# Screening sodium-doped crystals for a target change in volume per atom

The aim is to find, among 9 sodium-doped crystals, a crystal whose change in volume per atom is 0.57 % to within 0.10 %. Candidates are calculated one after another using PET-OMat-S in UPET. Earlier calculations provide the distance to the site's neighbours for every candidate, as given in the following table.

| candidate | crystal structure | defect | mean distance to neighbours (Å) |
|---|---|---|---|
| Zr3HfC3N | R3m | Na-doped, cell of 32 atoms | 2.42 |
| HfSiO4 | I4_1/amd | Na-doped, cell of 36 atoms | 2.37 |
| Rb2Hf2O5 | P4/mmm | Na-doped, cell of 36 atoms | 3.19 |
| Sr3V2O8 | R-3m | Na-doped, cell of 26 atoms | 2.78 |
| Cu2ZnSnS4 | I-4 | Na-doped, cell of 32 atoms | 2.60 |
| CaGa2O4 | spinel | Na-doped, cell of 28 atoms | 2.18 |
| Hf2Ti5NbSi8 | Pmm2 | Na-doped, cell of 32 atoms | 2.98 |
| MgSiN2 | Pna2_1 | Na-doped, cell of 32 atoms | 2.29 |
| Pb3TeSe2 | C2/m | Na-doped, cell of 30 atoms | 3.15 |

Among sodium-doped crystals, a larger distance to the site's neighbours has in earlier results mostly gone together with a smaller change in volume per atom. The search makes use of this tendency. The first result, for Na-doped Sr3V2O8, is −0.62 %. Since the value falls short of the target, the next candidate has a smaller distance to the site's neighbours. This is Na-doped Zr3HfC3N (2.42 Å), which yields 0.50 %. This candidate satisfies the target within the tolerance, which completes the search after two runs.